## Adjusting pressure to reach a set band gap in Mg3CdO4 (Pm-3m)

For Mg3CdO4 (Pm-3m), the pressure was sought at which the band gap equalled 1.156 eV to within 0.006 eV. The runs used LDA in FLEUR. The crystal structures had been relaxed with PBEsol before these calculations. The workflow allowed runs at 0, 1.5, 3, 4.5 and 6 GPa and at no other settings.

A first calculation was made at 4.5 GPa. The result was 1.167 eV. Being too high, the first result alone did not indicate which way to move. A second run at 6 GPa gave 1.194 eV. The step had moved the value the wrong way. A run on the other side, at 3 GPa, gave 1.139 eV. The target of 1.156 eV fell between the results of 3 GPa and 4.5 GPa, two neighbouring settings, and neither result was within the tolerance. The search therefore ended without a match. Of the two, 4.5 GPa came closest, with 1.167 eV. Interpolating linearly between the two results gave an estimate of about 3.9 GPa for the target.